A band gap of 1.0 eV, within 0.1 eV, is wanted from one of 8 crystals of space group P2_1 that contain selenium. Calculations with r2SCAN in VASP 6.6.1 test the candidates one after another.

We already know the formation energies from earlier calculations. They are:

| candidate | formation energy (eV/atom) |
|---|---|
| RhIrSb2Se2 | -0.60 |
| Pd2Bi2TeSe | -0.37 |
| HfTiSe4 | -1.25 |
| ZnCd3Se4 | -0.77 |
| MgCd2Se2S | -1.02 |
| AlInAg2Se4 | -0.55 |
| Rb2B2SeS5 | -0.84 |
| Pd2Sb2TeSe | -0.40 |

Among crystals of space group P2_1 that contain selenium, those with a higher formation energy mostly have a smaller band gap, according to earlier results. The search follows this. Starting with AlInAg2Se4, we obtain 0.0 eV. The result falls short of the target, so a lower formation energy is needed. Rb2B2SeS5 has -0.84 eV/atom and gives 2.4 eV. The last two results, joined by a straight line, point to a formation energy of about -0.67 eV/atom. Nearest among the remaining crystals is RhIrSb2Se2, with -0.60 eV/atom. Its result is 1.0 eV. This is the crystal we looked for.